### The energy above the undeformed crystal of ZnO (wurtzite) as a function of isotropic strain

The question addressed here is at which isotropic strain the energy above the undeformed crystal of ZnO (wurtzite) equals 16 meV/atom to within 2 meV/atom. Calculations with PBE in the unnamed plane-wave code are used to answer it. The available runs are restricted to the settings -3, -2.4, -1.8, -1.2 and -0.6 %.

The search starts at -0.6 %, where the result is 2 meV/atom. The last value was too low. Because the energy rises as the crystal is deformed further, the search continued at -1.8 %, where the value is 15 meV/atom. With this result the target of 16 meV/atom is met within the tolerance, and the search ends.